We ask at which number of layers the minimum direct gap of PtPBr (P3m1) reaches 2.1 eV within 0.1 eV, and answer this with PBE+D3(BJ) calculations in GPAW 26.7.0. We compute this quantity only at 1, 2, 3 and 5 layers.

We start at 2 layers and obtain 1.6 eV.

This is too low, and a single run does not show which way to go, so we add a second run at 5 layers, which gives 1.2 eV.

The last step goes the wrong way, so we move to 1 layer, on the other side, which gives 2.1 eV.

The result meets the tolerance, and no further runs are needed.

We summarize all of these runs below, in the order in which they were made.

| layers | minimum direct gap (eV) |
|---|---|
| 2 | 1.6 |
| 5 | 1.2 |
| 1 | 2.1 |